# Searching crystals that contain magnesium for a target formation energy

We look among 9 crystals that contain magnesium for a formation energy of -0.908 eV/atom within 0.090 eV/atom, calculating one candidate after another with LDA in CP2K.

The table lists the volume per atom of every candidate, as known from earlier calculations.

```
candidate              volume per atom (Å³)
Mg3ZnO4 (R-3m)                         9.30
MgAgBi (half-Heusler)                 23.93
MgH2O2 (P-3m1)                         7.55
MgZnHg6Se2S6 (Cm)                     24.45
MgZnO2 (Cm)                           11.64
MgTe (NiAs type)                      25.89
MgScGaO4 (R3m)                        11.02
MgZn3S4 (P3m1)                        19.57
MgAgSb (half-Heusler)                 22.40
```

For crystals that contain magnesium, earlier results link a larger volume per atom mostly to a higher formation energy. The next candidate is picked accordingly.

First: MgZnO2, giving -2.188 eV/atom.

Below the target, so a larger volume per atom is needed: MgZn3S4, at 19.57 Å³, gives -1.049 eV/atom.

A linear estimate places the target near a volume per atom of 20.55 Å³. Of the remaining candidates, MgAgSb (22.40 Å³) is closest and yields -0.249 eV/atom.

The search closes without a find. Between 19.57 Å³ and 22.40 Å³, where the results and the guiding rule put the volume per atom of the wanted crystal, there is no untried candidate. Of all results, the one for MgZn3S4 came closest, at -1.049 eV/atom.